Searching crystals that contain aluminium for a wanted shear modulus

The task is to find, among 12 crystals that contain aluminium, a crystal with a shear modulus of 42 GPa give or take 2 GPa. We work through the candidates one by one, using SevenNet-0 in SevenNet. Here are the values of volume per atom for the candidates, known from earlier calculations.

| candidate | structure | volume per atom (Å³) |
|---|---|---|
| Al2GaInO6 | R32 | 10.198 |
| Al3AsN2 | P3m1 | 13.519 |
| Al3CuAg | P3m1 | 16.607 |
| Al2GaAg3Se6 | C2 | 25.520 |
| ScAl | CsCl type | 19.358 |
| YAlN2 | P3m1 | 14.645 |
| YAlO3 | R32 | 11.699 |
| La2AlGaO6 | C2/m | 11.655 |
| Sc2Al3In2N7 | R3m | 10.623 |
| AlGa2AsP2 | Cm | 21.704 |
| AlGaInP3 | Cm | 22.500 |
| NaLiAl2O4 | C222_1 | 11.941 |

We can use what earlier results tell us about crystals that contain aluminium. In these, the ones with a larger volume per atom mostly have a lower shear modulus, and this steers the search. We begin with AlGa2AsP2, which gives 32 GPa. The value lies below the target, so we turn to ScAl, whose volume per atom of 19.358 Å³ is smaller. It comes out at 14 GPa. With ScAl we ended up further from the target, contrary to the rule of thumb. Clearly volume per atom does not decide everything, and we continue. We are too low, which points to a crystal with a smaller volume per atom. With 13.519 Å³, Al3AsN2 fits, and it gives 42 GPa. This crystal matches the target of 42 GPa, so the search ends after three runs.